A target minimum direct gap among crystals of space group C222

Which of 14 crystals of space group C222 has a minimum direct gap of 3.994 eV, within 0.200 eV? Candidates are calculated one at a time with r2SCAN using GPAW. For every candidate, the mean atomic mass is already available. The list follows.

\begin{tabular}{lr}
\hline
candidate & mean atomic mass (u) \\
\hline
ScNb2AlO8 & 32 \\
ZnBe2H6 & 10 \\
Al5InP6 & 36 \\
HfTi3O8 & 38 \\
Zr3HfSe8 & 90 \\
Zr2HfSnO8 & 51 \\
Zr3HfS8 & 59 \\
ZrHf2TiO8 & 52 \\
ZrHfTi2O8 & 41 \\
Si2SnO6 & 30 \\
Zr2HfSiO8 & 43 \\
Al6AsP5 & 33 \\
In6AsP5 & 77 \\
GePb2O6 & 65 \\
\hline
\end{tabular}

Earlier results for crystals of space group C222 show a trend. Those with a higher mean atomic mass mostly have a smaller minimum direct gap. This trend guides the choice of candidates.

1. The search starts with Zr3HfS8. The result is 0.703 eV.
2. This is too low. So a crystal with a lower mean atomic mass is next: ZnBe2H6, with 10 u. It gives 6.048 eV.
3. A straight line through the last two results puts the target at a mean atomic mass of about 29 u. Of the crystals left, Si2SnO6 comes nearest, with 30 u. It gives 4.034 eV.

The result is within the tolerance of the target. This crystal is the answer, found after three runs.